We look for the biaxial strain in the (001) plane that gives MgGeO3 (C2/m) a density of 4.485 g/cm³, within 0.010 g/cm³, using SevenNet-l3i5 calculations in SevenNet. The available runs cover -3, -1.5, 0, +1.5 and +3 % and nothing in between.

At 0 %, the first calculation yields 4.546 g/cm³. So far the result is too high, and stretching a crystal usually lowers its density. That points the search toward +1.5 %, where the value becomes 4.481 g/cm³.

This lies close enough to the target to end the search. To hit 4.485 g/cm³ exactly, interpolation between the runs suggests a setting of about +1.41 %.